Search for a chosen density among crystals with the cubic perovskite structure that contain sulfur

A density of 2.98 g/cm³, within 0.09 g/cm³, is sought among 10 crystals with the cubic perovskite structure that contain sulfur. Candidates are calculated one after another with PBE in the unnamed code. For all candidates, the mean atomic mass is known in advance. The values are as follows.

| candidate | mean atomic mass (u) |
|---|---|
| MgVS3 | 34.29 |
| ZrWS3 | 74.25 |
| HfVS3 | 65.12 |
| ZrMoS3 | 56.67 |
| TaCrS3 | 65.83 |
| NbInS3 | 60.78 |
| NaRuS3 | 44.05 |
| ZrTaS3 | 73.67 |
| TaInS3 | 78.39 |
| TaCoS3 | 67.21 |

Among crystals with the cubic perovskite structure that contain sulfur, a higher mean atomic mass mostly goes with a higher density, according to earlier results. The search made use of this.

The first candidate is NbInS3. Its density is 4.42 g/cm³. The value is too high. The search moves to a lower mean atomic mass. NaRuS3, with 44.05 u, gives 3.54 g/cm³. This lies above the target. A lower mean atomic mass is needed. MgVS3 has 34.29 u and gives 2.93 g/cm³. The crystal meets the condition. The search took three runs.